The question was what pressure brings the change in volume per atom of Ga2In2AsN3 (P3m1) to -3.9 %, give or take 0.2 %. I searched for the answer with PBE+D3(BJ) in the unnamed plane-wave code. Any run I do has to be at one of 1, 2, 3 and 4 GPa, as no other settings are possible.

Starting at 2 GPa, I got a value of -2.7 %.

That is too high, and from one run I couldn't tell which way to go, so I tried 1 GPa next. It gave -1.5 %.

A straight line through the last two runs reaches the target at about 3.0 GPa. The nearest setting I could use was 3 GPa, and it gave -3.8 %.

That does it: 3 GPa, with a value of -3.8 %, found in three runs.